# Share of Ni replaced by Pd and the formation energy of Ni2SiGe (Pmc2_1)

At which share of Ni replaced by Pd does the formation energy of Ni2SiGe (Pmc2_1) reach -0.373 eV/atom, within 0.001 eV/atom? Calculations with PET-OMat-S in UPET answer this question. Only the following settings are available for the runs: 0, 25, 50, 75 and 100 %.

With the first setting, 25 %, the value is -0.371 eV/atom. Too high so far. A single run cannot show the direction, so the next run is at 50 %, which gives -0.373 eV/atom. With this, the search is complete after two runs.